# Adjusting share of Si replaced by Sn to reach a target lattice parameter a in SiGe (zinc blende)

The aim is to find the share of Si replaced by Sn that brings the lattice parameter a of SiGe (zinc blende) to 5.8029 Å, within a tolerance of 0.0300 Å. The calculations are carried out with PBEsol in the unnamed plane-wave code. Calculations could be carried out only at the following settings: 0, 25, 50, 75 and 100 %.

The first run, at 25 %, gave 5.6791 Å. As the value is too low and the direction is not yet known, a second point was calculated at 0 %. The result was 5.5404 Å. A linear estimate from the last two results places the target near 47 %. The run at 50 %, the closest setting available, gave 5.8206 Å. This result falls within the accepted tolerance around the target of 5.8029 Å. No further setting was tested.